**Determination of the share of S replaced by O at which SnS2 (Fd-3m) attains a specified formation energy**

The aim is a formation energy of -1.4900 eV/atom (tolerance 0.0500 eV/atom) for SnS2 (Fd-3m), to be reached by adjusting the share of S replaced by O. All runs are carried out with VASP at the HSE06 level. Calculations are available only at the settings 0, 12.5, 50, 75 and 100 %.

The search is begun at 0 %, where -0.4059 eV/atom is found. At the outermost setting used in the first run, the value came out too high, which leaves only the settings on one side. Of these, 12.5 % is taken next and gives -0.5152 eV/atom. The result moved toward the target without reaching it. Continuing to 75 % gives -1.2189 eV/atom. A linear estimate from the last two results places the target near 99 %. The closest setting available is 100 %, which yields -1.4881 eV/atom. The target of -1.4900 eV/atom is thus reached within the tolerance, and the search ends here.